### Finding a crystal with a chosen maximum gap near the Fermi level among titanium-doped crystals

Which of 10 titanium-doped crystals has a maximum gap near the Fermi level of 0.963 eV, within 0.100 eV? We calculate the maximum gap near the Fermi level for one candidate at a time, using r2SCAN+rVV10 in the unnamed code.

We start from values found in earlier calculations. The following table gives the distance to the site's neighbours for each candidate.

| candidate | crystal structure | defect | mean distance to neighbours (Å) |
|---|---|---|---|
| InSe | P6_3/mmc | Ti-doped, cell of 32 atoms | 2.747 |
| CdGeP2 | I-42d | Ti-doped, cell of 32 atoms | 2.469 |
| YScInN3 | Imm2 | Ti-doped, cell of 54 atoms | 2.224 |
| ScAlN2 | P-3m1 | Ti-doped, cell of 48 atoms | 2.121 |
| CaAl2O4 | P2_1/m | Ti-doped, cell of 56 atoms | 1.993 |
| LaAlO3 | R-3c | Ti-doped, cell of 40 atoms | 1.991 |
| MgMnCr4Se8 | F-43m | Ti-doped, cell of 28 atoms | 2.601 |
| MoTe2 | P6_3/mmc | Ti-doped, cell of 24 atoms | 2.718 |
| ZnSnP2 | I-42d | Ti-doped, cell of 40 atoms | 2.396 |
| InCd2AgS4 | I-42m | Ti-doped, cell of 40 atoms | 2.349 |

Among titanium-doped crystals, a larger distance to the site's neighbours has mostly gone with a smaller maximum gap near the Fermi level in earlier results. This helps us decide which candidate to try.

The first candidate is Ti-doped CaAl2O4, which gives 3.642 eV. The value is above the target. We therefore choose Ti-doped MgMnCr4Se8, which has a larger distance to the site's neighbours of 2.601 Å, and obtain 0.315 eV. From the last two points, a straight line gives a distance to the site's neighbours of about 2.483 Å for the target. We pick Ti-doped CdGeP2, whose distance to the site's neighbours of 2.469 Å is nearest, and obtain 0.660 eV. A straight line through the last two results puts the target at a distance to the site's neighbours of about 2.353 Å. Of the crystals left, Ti-doped InCd2AgS4 comes nearest, with 2.349 Å. It gives 1.250 eV. Drawing a straight line through the last two results, we expect the target near a distance to the site's neighbours of 2.407 Å. The closest remaining candidate is Ti-doped ZnSnP2 at 2.396 Å, and it gives 1.028 eV. This is within the tolerance of the target, so this crystal is the one we were looking for.